Among 10 crystals of space group C2/m that contain carbon, a crystal with a maximum zone-centre phonon frequency without LO shift of 855.2 cm⁻¹ within 50.0 cm⁻¹ is sought. The candidates are calculated one after another with PBEsol in the unnamed code.

For each candidate, the mean nearest-neighbour distance obtained in earlier calculations is given in the table below.

```
candidate  mean nearest-neighbour distance (Å)
SrHfC4                                    1.69
CaC2                                      1.68
HfTa2NbC4                                 2.22
BaC2                                      1.81
V2GeC                                     2.15
SrZrC4                                    1.69
Ta2WC3                                    2.19
MgC2                                      1.57
GeSe4C                                    2.04
SrC2                                      1.75
```

Among crystals of space group C2/m that contain carbon, a larger mean nearest-neighbour distance has been found in earlier results to go mostly with a lower maximum zone-centre phonon frequency without LO shift, and the selection was guided accordingly.

1. For HfTa2NbC4, the first crystal calculated, the maximum zone-centre phonon frequency without LO shift comes out as 689.5 cm⁻¹.
2. The value is too low, and V2GeC, having a smaller mean nearest-neighbour distance of 2.15 Å, is therefore examined. It gives 739.3 cm⁻¹.
3. The last two results, joined by a straight line, indicate a mean nearest-neighbour distance of approximately 1.99 Å. The candidate closest to this, GeSe4C (2.04 Å), gives 852.8 cm⁻¹.

This crystal is therefore the one that was sought, and the search was concluded after three runs.